We ask at which biaxial strain in the (001) plane the volume per atom of GeSn (I-4m2) reaches 29.21 Å³, within 0.05 Å³, and answer this with PET-MAD-S 1.6 calculations in UPET. It should be kept in mind that the calculations were restricted to 0, +0.8, +1.6 and +2.4 %.

A first calculation at 0 % gives a value of 29.09 Å³. The current value is too low, and the physics offers a clear guide here: stretching a crystal usually gives it more volume. Following this, the search turns to +0.8 %, where the value is 29.32 Å³. No available setting meets the target of 29.21 Å³ within the tolerance. The results for the neighbouring settings 0 % and +0.8 % bracket it, but both miss. Of the two, +0.8 % comes closest, giving 29.32 Å³, and linear interpolation places the target at roughly +0.42 %.